## Volume per atom of Si2Ge (C2/m) as a function of biaxial strain in the (001) plane

The question addressed here is which biaxial strain in the (001) plane gives Si2Ge (C2/m) a volume per atom of 20.15 Å³, with a tolerance of 0.08 Å³. The answer is obtained from PET-MAD-S 1.6 calculations in UPET 0.3.1. The set of admissible settings is restricted to -3, -1.5, 0, +1.5 and +3 %.

At 0 %, the starting point, the calculation returns 20.95 Å³.

With the value too high, the relation that stretching a crystal usually gives it more volume determines the side on which to continue. The run at -3 % returns 20.14 Å³.

This value agrees with the target of 20.15 Å³ within the tolerance, so no further run is required.

Interpolation between the calculated points places the exact value of 20.15 Å³ at approximately -2.96 %.